Here the task is to tune the biaxial strain in the (001) plane until the in-plane stress of Al3SbAs2 (I-4m2) is 0.924 GPa, within 0.200 GPa. The runs are done with r2SCAN in the unnamed code. The available runs cover -2, -1, +1 and +2 %, and no other settings.

The calculation at −1 % comes out at −1.106 GPa. The current value is too low. We know that more stretching needs more tensile stress. That points to +2 % as the next setting, and it gives 2.006 GPa.

Fitting a straight line through the last two runs gives about +1.0 % for the target. The next run is therefore at +1 %, the nearest available setting, and gives 1.036 GPa. This lies within the tolerance of the target, so no further runs are needed.